Search over pressure for a chosen volume per atom of CdPbAs2 (P-4m2)

For CdPbAs2 (P-4m2), the pressure is sought at which the volume per atom comes to 27.8 Å³ (within 0.2 Å³). Calculations with PET-MAD-S 1.6 in UPET were used for this. Calculations can be carried out at 0, 2, 4 and 8 GPa only.

Starting at 0 GPa, the result is 29.9 Å³. The value so far is too high. Since pressure lowers the volume per atom, the next run uses 4 GPa, which gives 27.9 Å³. The result is close enough to the target of 27.8 Å³, and two runs were needed in total.